**Finding the share of Te replaced by Se at which WSnTe4 (Imma) reaches a given mean nearest-neighbour distance**

Using GPAW and PBEsol, we sought the share of Te replaced by Se at which the mean nearest-neighbour distance of WSnTe4 (Imma) comes to 2.685 Å, with a tolerance of 0.010 Å. No setting other than 0, 25, 50, 75 and 100 % can be run.

Starting at 50 %, we obtain 2.628 Å.

That is too low, and one run does not show which way to go, so a second run follows at 0 %. It gives 2.749 Å.

From a straight line through the last two runs, the estimate is 26 %. The run at 25 %, nearest to it, gives 2.679 Å.

This lies close enough to the target of 2.685 Å, and the search is complete after three runs.